We want the thickness of a film with (111) faces at which Al3Ni (Cu3Au type) has a mean nearest-neighbour distance of 2.6085 Å, to within 0.0002 Å. The runs below use PBE in VASP. Only the settings 6.7, 8.9, 11.1 and 13.3 Å can be used here, so any value in between has to be judged from these runs.

A first calculation at 8.9 Å returns 2.6104 Å. That is too high, and a single run does not tell us which way to move. A second run at 6.7 Å gives 2.6370 Å.

The value moved away from the target, so we reverse and try 11.1 Å. The result is 2.6085 Å. That meets the target within the tolerance, which ends the search after three runs.